In this exercise we ask at which strain along [001] under uniaxial stress the Fermi velocity of CdTe (rock salt) reaches 5.874 ×10⁵ m/s, within 0.004 ×10⁵ m/s. We answer it with PBEsol calculations in PySCF. The atomic positions and cell shapes were taken from a relaxation with r2SCAN. Keep in mind that results can be obtained for -0.8, 0, +0.8 and +1.6 % only, so those are the settings we can check.

The first run, at 0 %, gives 5.863 ×10⁵ m/s.

The value is below the target, but a single run does not show the direction. A second run at −0.8 % gives 5.874 ×10⁵ m/s.

That is close enough to the target of 5.874 ×10⁵ m/s, and we can stop.